Among 13 crystals that contain molybdenum, we looked for a minimum direct gap of 2.0 eV to within 0.1 eV, calculating one candidate at a time with HSE06@PBE in GPAW 26.7.0. The structures used here had been relaxed beforehand with rev-vdW-DF2.

The candidates and their already known mean atomic masses were as follows.

```
candidate	structure	mean atomic mass (u)
WMo3S8	Pmm2	60.7
WMo3Te5S3	Pm	100.5
Mo2TeS3	Pmn2_1	69.3
W2Mo2TeSe7	Pm	103.3
MoSiBr4N2	Amm2	59.0
WMoO6	P2_1/m	47.0
WMoO6	Pm	47.0
MoO3	P2_1/m	36.0
MoBr2O2	Cc	57.6
WMoTe3S	Pmc2_1	115.8
Mo4Te5Se3	P3m1	104.9
Mo4Te3Se5	Pm	96.8
Mo4Te7S	Pm	109.1
```

We used a trend from earlier results for crystals that contain molybdenum: those with a higher mean atomic mass mostly have a smaller minimum direct gap.

For WMoTe3S, the first candidate, the result was 1.3 eV. Too low. The next candidate, Mo4Te3Se5, had a lower mean atomic mass of 96.8 u and came out at 1.3 eV. Since the result was too low, we chose Mo2TeS3, with a lower mean atomic mass (69.3 u). Its result was 1.1 eV. The result of Mo2TeS3 moved away from the target despite its mean atomic mass, so the rule of thumb did not hold here. We continued. Since the result was too low, we chose WMoO6 (P2_1/m), with a lower mean atomic mass (47.0 u). Its result was 3.5 eV. The last two results, on a straight line, pointed to a mean atomic mass of about 60.9 u. Among those left, WMo3S8 (60.7 u) was nearest. Its result was 2.0 eV. The result was within the tolerance, and the search ended with this crystal.